Strain along [001] under uniaxial stress and the maximum zone-centre phonon frequency without LO shift of WO3 (ReO3 type)

Calculations with PBEsol in VASP 6.6.1 show at which strain along [001] under uniaxial stress the maximum zone-centre phonon frequency without LO shift of WO3 (ReO3 type) comes to 650 cm⁻¹, within 9 cm⁻¹. Only the settings -2, -1, 0, +1 and +2 % are available for runs.

First, a run at 0 %. It gives 582 cm⁻¹. The value is too low. A single run gives no direction, so we try −2 %. The result is 668 cm⁻¹. The runs at −2 % and 0 % bracket the target. So we try −1 %, which lies between them. The result is 623 cm⁻¹. Two neighbouring settings, −2 % and −1 %, bracket the target of 650 cm⁻¹. Their results both fall outside the tolerance. No other settings lie between them. The best is −2 %, with 668 cm⁻¹. Interpolating in a straight line gives about −1.6 %.

Each run is listed in the table below, in sequence.

```
strain (%),"max. phonon at Γ, no LO shift (cm⁻¹)"
0,582
-2,668
-1,623
```